## Finding the strain along [001] under uniaxial stress that gives NiAs2 (C2/c) a chosen density

For NiAs2 (C2/c), we search for the strain along [001] under uniaxial stress that brings the density to 6.322 g/cm³, accepting any result within 0.004 g/cm³. All runs use PBE in SIESTA. Runs are available at 0, +1, +2 and +3 % and at no other settings.

The search opens with a run at 0 %, which gives 6.407 g/cm³. The value obtained so far is too high. Since stretching a crystal usually lowers its density, the next run uses +1 %, which gives 6.377 g/cm³. The linear estimate from the last two runs is about +2.8 %. The nearest setting we can use is +3 %, and it gives 6.323 g/cm³. This is within the tolerance, so the search is complete.